### Search over biaxial strain in the (010) plane for a chosen in-plane stress of TaSn3Se8 (P2/m)

At which biaxial strain in the (010) plane does the in-plane stress of TaSn3Se8 (P2/m) reach 0.8 GPa, within 0.1 GPa? I answer this with r2SCAN+D3(BJ) calculations in VASP. In this workflow I am limited to the settings -1, -0.5, +0.5 and +1 %.

The run at -0.5 % comes first and gives -0.4 GPa. The value so far is too low. Since more stretching needs more tensile stress, I moved to +0.5 %, which gave 0.4 GPa.

The straight line through the last two results crosses the target at about +1.00 %. At the nearest setting, +1 %, I get 0.8 GPa. The search is complete after three runs, as the result falls within the tolerance.

All runs described so far are summarized below, listed in the order they were made.

\begin{tabular}{lr}
\hline
strain (\%) & in-plane stress (GPa) \\
\hline
-0.5 & -0.4 \\
0.5 & 0.4 \\
1 & 0.8 \\
\hline
\end{tabular}